One of 8 crystals of space group I-4m2 that contain germanium is to be identified whose elastic constant C13 comes to 53.6 GPa, within 3.0 GPa. The candidates are calculated in turn with PBE in the unnamed code.

From earlier calculations, the formation energy of the candidates is as follows.

```
candidate   formation energy (eV/atom)
Si4Ge5Pb                          0.12
Si4Ge5Sn                          0.06
Si2Ge3Sn                          0.07
LuNbGe2O8                        −2.27
GePb2                             0.27
LuNbSiGeO8                       −2.57
LaSiGe                           −0.66
GePb3C2                           1.14
```

Within crystals of space group I-4m2 that contain germanium, those with a higher formation energy have in earlier results mostly shown a lower elastic constant C13. The next candidate is chosen with this in mind. Si4Ge5Sn is calculated first and gives 42.0 GPa. The result falls short of the target. The next candidate is therefore LaSiGe, whose formation energy is lower at −0.66 eV/atom. Its result is 55.1 GPa. This is the crystal that was looked for, and the search stops here.